**Biaxial strain in the (001) plane as a control parameter for the volume per atom of AgIO4 (I-42m)**

This section determines which biaxial strain in the (001) plane brings the volume per atom of AgIO4 (I-42m) to 16.128 Å³ within 0.010 Å³, using PBE+D3(BJ) in VASP. Calculations are available only at -1, -0.5, 0, +0.5 and +1 %.

The first run, at 0 %, gives 16.096 Å³.

So far the value is too low. It is known that stretching a crystal usually gives it more volume. The next run accordingly used +0.5 % and obtained 16.153 Å³. Between 0 % and +0.5 % no further setting is available, and neither of their results lies within the tolerance of the target value. The target, 16.128 Å³, would be reached at about +0.28 % on a straight line between them. The closest result is that of +0.5 %, 16.153 Å³.